Which strain along [110] under uniaxial stress gives AlSn2 (I4/mmm) a mean nearest-neighbour distance of 3.0746 Å, within 0.0020 Å? Runs with SevenNet-l3i5 in SevenNet settle the question. Calculations are available only at the following settings: -4.5, -3, -1.5 and 0 %.

The first run, at 0 %, gives 3.0908 Å. The value so far is too high. Since stretching a crystal usually moves its atoms apart, the next run uses -3 %, which gives 3.0643 Å.

A straight line through the two latest runs gives about -1.8 %. Rounded to the nearest setting, -1.5 %, the run yields 3.0759 Å. The result meets the target of 3.0746 Å within the tolerance, so no further run is needed. The search took three runs.